Exercise: which of 10 crystals of four elements has an effective hole mass of 1.41 mₑ, within 0.08 mₑ? The effective hole mass is calculated one candidate at a time with r2SCAN in VASP.

Values of band gap for the candidates, known from earlier calculations, are given in the table.

| candidate | band gap (eV) |
|---|---|
| Mg4Hg2SeS5 (P3m1) | 0.7 |
| CsLiSn4Cl10 (I422) | 3.3 |
| ZnPb2Te2Se (P3m1) | 0.7 |
| HfPtSn2Se8 (C2/m) | 0.4 |
| CsSnI2Br (Imma) | 0.5 |
| Zn4SiSnO8 (F-43m) | 2.0 |
| Cd2SiSnP4 (I-4) | 1.6 |
| La2YAlO6 (R-3) | 4.8 |
| SrGeH2O4 (I-42d) | 4.9 |
| TiCd2SiO6 (Fm-3m) | 1.1 |

In earlier results for crystals of four elements, crystals with a larger band gap mostly have a larger effective hole mass. This rule, which applies to crystals of four elements, directs the search. The first run concerns CsLiSn4Cl10 and gives 1.54 mₑ. This result is too high. A crystal with a smaller band gap is tried next. That is Zn4SiSnO8, with a band gap of 2.0 eV. It gives 2.38 mₑ. The rule of thumb fails for Zn4SiSnO8: its result is further from the target. The band gap does not account for everything, so the search goes on. Since the value is too high, we look for a smaller band gap. HfPtSn2Se8 has 0.4 eV. It gives 0.66 mₑ. A straight line through the last two results puts the target at a band gap of about 1.1 eV. Of the remaining candidates, TiCd2SiO6 comes nearest (1.1 eV). It gives 1.40 mₑ. The result meets the target of 1.41 mₑ, so this is the crystal that was looked for.